### Density of SnPb2O3 (P2_1/m) as a function of strain along [100] under uniaxial stress

For SnPb2O3 (P2_1/m), we searched for the strain along [100] under uniaxial stress at which the density equals 8.333 g/cm³ to within 0.010 g/cm³, using rev-vdW-DF2 as implemented in VASP. Runs could be performed only at -3.6, -2.4, -1.2 and 0 %.

At −3.6 %, the first calculation yields 8.413 g/cm³. Our value is too high. We know that stretching a crystal usually lowers its density, so the next setting to try is −1.2 %, and it yields 8.260 g/cm³. The linear estimate based on the last two runs is about −2.3 %. At −2.4 %, the nearest setting available, the result is 8.336 g/cm³. That result lies within the tolerance, so the search stops after three runs.